Setting the minimum direct gap of Li3Sb (Fm-3m) through the pressure

The question here is at which pressure the minimum direct gap of Li3Sb (Fm-3m) reaches 2.825 eV, within 0.020 eV. I answered it with LDA calculations in Elk. These values were computed on structures that had already been relaxed with r2SCAN. Keep in mind that we can run it at 0, 1.5, 3 and 4.5 GPa, and at no other setting.

At 0 GPa, the first calculation gave 2.287 eV.

Next comes 1.5 GPa, with a result of 2.529 eV. The reason for this choice is that the first run, at an end of the available settings, gave a value that was too low, which leaves only one side open.

Drawing a straight line through the last two results puts the target at roughly 3.3 GPa. The closest setting I could use was 3 GPa, and it gave 2.784 eV.

The direction was right, but the step was too small. The next run, at 4.5 GPa, gave 2.900 eV.

So no available setting works here. The results for the neighbouring settings 3 GPa and 4.5 GPa bracket 2.825 eV, but both miss the tolerance. 3 GPa is the closer one, giving 2.784 eV. If we join the two results with a straight line, it reaches 2.825 eV at about 3.5 GPa.